This search covers 17 crystals that contain oxygen and targets a band gap of 0.585 eV within 0.100 eV. The band gap is calculated for each candidate in turn, with PBE+D3(BJ) in VASP 6.6.1. We used structures previously relaxed at the PBEsol level.

For all candidates, the mean atomic mass is known in advance:

| candidate | mean atomic mass (u) |
|---|---|
| MgZnO2 (Cmmm) | 30.42 |
| KCuH2O2 (Pm) | 22.78 |
| Al2O3 (R-3c) | 20.39 |
| AgAuO (Cmme) | 106.95 |
| Mg5CdO6 (Cm) | 27.49 |
| ZnCd2O3 (P-3m1) | 56.37 |
| AlInCu2O4 (P-3m1) | 41.61 |
| Li3AlGa2SO5 (P1) | 24.94 |
| MgZnO2 (Cm) | 30.42 |
| CdSn5O6 (Cm) | 66.83 |
| CaZnCd2O4 (P3m1) | 49.28 |
| SnSiO4 (C222_1) | 35.13 |
| ZnCd2CuO4 (P3m1) | 52.22 |
| LaAl2BiO6 (P4/nbm) | 49.78 |
| InGaZnO4 (R3m) | 44.85 |
| In3Cu5O4 (Cm) | 60.52 |
| Al2SiGeO7 (Cm) | 24.24 |

For crystals that contain oxygen, earlier results suggest that the band gap is mostly smaller where the mean atomic mass is higher, and the search follows this trend.

Our first calculation, for ZnCd2O3, yields 0.000 eV. Since the value falls short, we try CaZnCd2O4, whose mean atomic mass is lower at 49.28 u. It gives 0.656 eV. This crystal fits the search, and no further candidates need to be checked.